The aim is a band gap of 5.364 eV (within 0.200 eV) among 12 crystals of four elements. evGW@r2SCAN calculations in VASP 6.6.1 treat one candidate at a time. Crystal structures were relaxed beforehand with r2SCAN.

For every candidate, mean atomic mass is known in advance:

| candidate | structure | mean atomic mass (u) |
|---|---|---|
| HfSnPb2O6 | P4/mmm | 81 |
| LaYAl2O6 | P4/mmm | 38 |
| ZnAlAsSe | R3m | 62 |
| Na2TaNbO6 | R3 | 42 |
| Li8GeSnO8 | Amm2 | 21 |
| Ba2TaFeO6 | Fm-3m | 61 |
| KInP2S7 | C2 | 40 |
| Al6SbAsP4 | C222 | 40 |
| ZrSnPb2O6 | P4/mmm | 72 |
| GaIn4As2P3 | Imm2 | 77 |
| In2CdGeP4 | I-42m | 67 |
| Ba2TiSnO6 | P4mm | 54 |

Guided by earlier results for crystals of four elements, in which a higher mean atomic mass mostly accompanies a smaller band gap, the search picks candidates accordingly. The calculation for ZnAlAsSe comes first and returns 2.915 eV. A lower mean atomic mass is needed, and LaYAl2O6 (38 u) is calculated next, returning 5.460 eV. At 5.460 eV, the value for LaYAl2O6 satisfies the target.